The search covers 12 crystals of two elements and seeks a minimum direct gap of 2.4 eV, within 0.2 eV. The minimum direct gap of each candidate is calculated separately with HSE06@PBE in GPAW. Before these calculations, all structures were relaxed with r2SCAN+D3(BJ).

The mean atomic mass of each candidate is already known and is listed below.

```
candidate,structure,mean atomic mass (u)
ZrI4,P2/c,120
ZnI2,P4_2/nmc,106
InBr3,C2/m,89
ZrF4,Ccce,33
SiCl3,C2/m,34
HgBr,I4/mmm,140
CdBr2,R-3m,91
AuBr,P4_2/ncm,138
SnBr4,P-43m,88
HBr,Cmc2_1,40
SiH,P-3m1,15
HO,P4_12_12,9
```

For crystals of two elements, earlier results indicate that the mean atomic mass and the minimum direct gap mostly move in opposite directions: a higher mean atomic mass tends to accompany a smaller value of minimum direct gap. The choice of candidates follows this.

The search starts with CdBr2, whose minimum direct gap comes out as 4.1 eV.

Too high a value calls for a higher mean atomic mass, so AuBr (138 u) follows. It gives 2.5 eV.

With a value of 2.5 eV, AuBr meets the target of 2.4 eV. The search took two runs.